The task is to find, among 13 crystals that contain arsenic, one whose band gap is 0.37 eV within 0.05 eV. Candidates are calculated one by one with PBE, using VASP. Each candidate's mean atomic mass is known beforehand and appears in the table below.

```
candidate	mean atomic mass (u)
AlIn3As2P2 (Fmm2)	72.9
Ga4SbAs3 (P-43m)	78.2
BaNiCuAs2 (I-4m2)	81.9
Fe3Pt3Sb2As (P-6)	119.0
NiAs2O6 (P-31m)	33.8
Al5GaAs2P4 (Pm)	39.9
AlGaAsN (Pc)	46.4
As2O3 (P-3m1)	39.6
Ga5SbAs2P2 (I-4m2)	68.2
GaIn2As3 (Cc)	87.4
Al3Ga3BiSb3As2 (Cm)	84.5
AlIn4SbAs5P (Cm)	84.5
Mg3SbAs (Pmm2)	53.9
```

In the search that follows, one guide is the trend seen earlier for crystals that contain arsenic: where the mean atomic mass is higher, the band gap is mostly smaller.

A first calculation, for Ga5SbAs2P2, yields a band gap of 0.24 eV.

With the last value too low, Mg3SbAs is taken next, as its mean atomic mass (53.9 u) is lower. The calculation yields 0.39 eV.

Since this falls within the tolerance, the search is complete and this crystal is the answer.